Among 10 films that contain zinc, we looked for a crystal whose band gap came to 1.139 eV, to within 0.060 eV, running PBE in GPAW for one candidate at a time.

Here is the mean nearest-neighbour distance for each candidate, as known from earlier calculations.

\begin{tabular}{lrrr}
\hline
candidate & crystal structure & film & mean nearest-neighbour distance (Å) \\
\hline
ZnPbSeS(10-10) & P6\_3mc & 3.4 Å & 2.470 \\
BaZn2(001) & Imma & 6.1 Å & 2.795 \\
NbZn3(111) & Cu3Au type & 4.5 Å & 2.588 \\
KZn2Ga2(100) & P4/nmm & 8.9 Å & 2.783 \\
ZnCd2Te3(100) & I-4m2 & 9.1 Å & 2.725 \\
Sc3Zn2Ag4(001) & – & 14 Å, Zn at the surface & 2.914 \\
ZnAuGe2(100) & Pmn2\_1 & 4.0 Å & 2.565 \\
ZnSnAsP(11-20) & R3m & 4.1 Å & 2.439 \\
ZnHg2Te3(100) & Imm2 & 9.1 Å & 2.700 \\
Zn4SeS3(010) & Cm & 9.8 Å & 2.327 \\
\hline
\end{tabular}

The choice was guided by earlier results for films that contain zinc, where those with a larger mean nearest-neighbour distance mostly had a smaller band gap.

First up was ZnAuGe2(100). Its band gap was 0.000 eV. The value was too low. Next came Zn4SeS3(010), a crystal with a smaller mean nearest-neighbour distance (2.327 Å), and it gave 2.163 eV. From the last two results, a straight line gave about 2.440 Å as the mean nearest-neighbour distance to aim for. Among the remaining crystals ZnSnAsP(11-20) was closest, at 2.439 Å, and it gave 1.136 eV. That result met the target, and we were done after three runs.